For Mg3ZnO4 (Cmmm), the share of O replaced by S is sought at which the lattice parameter c equals 3.163 Å within 0.030 Å. The search uses PBEsol as implemented in VASP. Calculations can be run only at the following settings: 0, 25, 50, 75 and 100 %.

At 0 %, the starting point, the result is 2.992 Å. The first run was made at one end of the range of settings, and its value came out too low. Only settings on one side of it therefore remain, so 25 % was run next, giving 3.172 Å. This is within tolerance of the target, so the search ends here. If the runs are interpolated, 3.163 Å itself would be reached at about 23.7 %.